## Search for a wanted elastic constant C13 among crystals that contain arsenic

Among 17 crystals that contain arsenic, the task is to find one with an elastic constant C13 of 25.86 GPa, within 1.00 GPa. The elastic constant C13 is calculated with PET-OMAD-S in UPET, one candidate at a time. The table below lists the mean nearest-neighbour distance of every candidate, taken from earlier calculations.

| candidate | structure | mean nearest-neighbour distance (Å) |
|---|---|---|
| Al4AsP3 | P3m1 | 2.3831 |
| CuSn4As3 | P-6m2 | 2.7012 |
| Ga3In2As2P3 | R3m | 2.4244 |
| In2AgAsSe2 | I-4m2 | 2.6119 |
| BaHgAs | P6_3/mmc | 3.0489 |
| NaMgAs | P4/nmm | 2.7774 |
| SrAl2As2 | P6_3/mmc | 2.6448 |
| YCuAs2 | P4/nmm | 2.6479 |
| CdRuAsP | R3m | 2.3274 |
| Al3Ga3Sb2As4 | P3m1 | 2.4878 |
| BaAuAs | P6_3/mmc | 2.8917 |
| PbAs2O6 | P-31m | 1.9459 |
| CaFe2As2 | I4/mmm | 2.4519 |
| AlIn2As3 | P-3m1 | 2.7211 |
| In5SbAs2P2 | R3m | 2.6015 |
| Al2GaIn3As6 | P3m1 | 2.5202 |
| Ga4BAs5 | R3m | 2.3305 |

In earlier results for crystals that contain arsenic, the mean nearest-neighbour distance and the elastic constant C13 mostly move in opposite directions, so that a larger mean nearest-neighbour distance tends to mean a lower elastic constant C13. The candidates are picked with this in mind.

1. First, YCuAs2 is calculated, giving 60.38 GPa.
2. The result is above the target. We therefore move to a crystal with a larger mean nearest-neighbour distance, namely BaHgAs (3.0489 Å), which gives 26.39 GPa.

That value is close enough to 25.86 GPa, so this crystal is the one sought, found after two runs.